# Finding the share of Zr replaced by Si that gives La4Zr3O12 (R-3) a chosen volume per atom

The task is to find the share of Zr replaced by Si at which La4Zr3O12 (R-3) has a volume per atom of 11.6 Å³, within 0.1 Å³, using PBEsol in VASP. Calculations are available only at 0, 33.3, 66.7 and 100 %.

The search starts at 33.3 %, which gives 12.5 Å³.
This is too high, and one run does not show which way to go, so a second run follows at 0 %. It gives 13.5 Å³.
A linear estimate from the last two runs puts the target near 63 %. The closest available setting is 66.7 %, which gives 11.6 Å³.
This meets the target of 11.6 Å³ within the tolerance after three runs.

All runs described above are collected here in order.

```
share replaced (%)  volume per atom (Å³)
33.3                                12.5
0                                   13.5
66.7                                11.6
```